**Finding a target density of states near the Fermi level among crystals that contain tantalum**

Out of 13 crystals that contain tantalum, we want one whose density of states near the Fermi level comes to 0.439 states/eV per atom, with a tolerance of 0.020 states/eV per atom. The density of states near the Fermi level is computed with PBE in CP2K, one candidate after another. The geometries come from an earlier relaxation with rev-vdW-DF2.

Each candidate comes with a known mean atomic mass, listed below.

| candidate | structure | mean atomic mass (u) |
|---|---|---|
| TaPtTe2Se2 | P3m1 | 131.5 |
| TaCrS4 | P-6m2 | 60.2 |
| ZrTaTe4 | P-3m1 | 130.4 |
| TaReS4 | P-6m2 | 82.6 |
| HfTaTe4 | P2/m | 145.0 |
| TaWSe4 | P-6m2 | 113.4 |
| TaWTeSe3 | P3m1 | 121.6 |
| TaReTe4 | P-6m2 | 146.3 |
| TaWTe4 | P-6m2 | 145.9 |
| TaWP2I2 | P-6m2 | 113.4 |
| TaMoS4 | P-6m2 | 67.5 |
| TaWO4 | P-6m2 | 71.5 |
| TaSiC2 | Pmm2 | 58.3 |

Earlier results for crystals that contain tantalum show that those with a higher mean atomic mass mostly have a higher density of states near the Fermi level. We use this to guide the choice.

The search begins with TaWTe4. Its density of states near the Fermi level is 0.500 states/eV per atom. That is too high, so we move to a crystal with a lower mean atomic mass: ZrTaTe4, at 130.4 u. It gives 0.549 states/eV per atom. The result for ZrTaTe4 breaks the rule of thumb, a reminder that the mean atomic mass is not the only factor. The search continues. We are above the target. The next crystal, TaWSe4, has a lower mean atomic mass (113.4 u) and gives 0.432 states/eV per atom. Its value is close enough to 0.439 states/eV per atom, which makes it the crystal we wanted. The search took three runs.